Which of 8 films that contain nickel has a minimum direct gap of 1.157 eV, within 0.040 eV? The minimum direct gap is calculated with PBEsol in the unnamed code for one candidate at a time. The table below lists the mean nearest-neighbour distance of each candidate, taken from calculations made earlier.

| candidate | crystal structure | film | mean nearest-neighbour distance (Å) |
|---|---|---|---|
| NiP2(001) | Pa-3 | 5.4 Å | 2.13 |
| BaNiF6(11-20) | – | 11 Å, F at the surface | 1.90 |
| TiNiGe(110) | half-Heusler | 11.9 Å | 2.38 |
| MgNiO3(0001) | R-3 | 9.0 Å | 1.88 |
| SrNiO3(10-10) | P6_3mc | 13.9 Å | 2.00 |
| BaNiO3(11-20) | P6_3mc | 11.2 Å | 2.02 |
| LaNiBi(110) | half-Heusler | 4.7 Å | 2.50 |
| Y2ZnNiO6(11-20) | R-3 | 8.1 Å | 1.94 |

Among films that contain nickel, a larger mean nearest-neighbour distance has mostly gone together with a smaller minimum direct gap in earlier results, and the choice of candidates follows this trend.

First, MgNiO3(0001) is calculated. Its minimum direct gap comes out as 1.268 eV. Too high a result calls for a larger mean nearest-neighbour distance. The choice falls on Y2ZnNiO6(11-20), whose mean nearest-neighbour distance is 1.94 Å, and it gives 0.328 eV. By a linear estimate, a mean nearest-neighbour distance of about 1.89 Å should meet the target. Among the remaining crystals, BaNiF6(11-20) lies nearest with 1.90 Å. Its result is 1.154 eV. It is thus the crystal that was looked for.